Control of the uniaxial stress of Mn3CrO8 (C2/m) by the strain along [001] under uniaxial stress

We ask at which strain along [001] under uniaxial stress the uniaxial stress of Mn3CrO8 (C2/m) reaches 1.730 GPa within 0.200 GPa, and answer this with MACE-MPA-0 calculations in MACE 0.3.16. We compute this quantity only at -1.6, -0.8, +0.8 and +1.6 %.

A first calculation at -0.8 % gives -1.069 GPa. The value so far is too low. Since more stretching needs more tensile stress, the next run uses +0.8 %, which gives 0.843 GPa. The straight line through the two most recent points crosses the target at roughly +1.54 %. Running at +1.6 %, as close as the settings allow, gives 1.647 GPa. With this value inside the tolerance around the target of 1.730 GPa, the search concludes.